Tuning the strain normal to the plane of Cu2HgGeS4 (I-42m) by biaxial strain in the (100) plane

Find the biaxial strain in the (100) plane at which Cu2HgGeS4 (I-42m) has a strain normal to the plane of 2.69 %, within 0.30 %. The runs use PET-OMat-S in UPET 0.3.1. The available settings are limited to -2, -1, +1 and +2 %.

At +2 %, the first run gives -2.52 %. So far the result is too low, and a crystal that is stretched in a plane usually gets thinner across it. This points to +1 %, which gives -1.26 %. By a straight line through the last two runs, the target lies at about -2.1 %. Running -2 %, the closest available, yields 2.61 %. Close enough to 2.69 %, within the tolerance. Done.